The mean nearest-neighbour distance of Sr2ZrTiO6 (P4/mmm) should reach 2.1528 Å, within 0.0010 Å. The pressure needed for this is found from PBE calculations in VASP. Calculations are available only at the following settings: 0, 1.5, 3 and 6 GPa.

At 0 GPa, the first run yields 2.1660 Å. It is known that pressure usually brings the atoms closer together. As the value is too high, the search moves to 3 GPa and obtains 2.1528 Å. The result meets the target of 2.1528 Å within the tolerance, so no further run is needed. The search took two runs.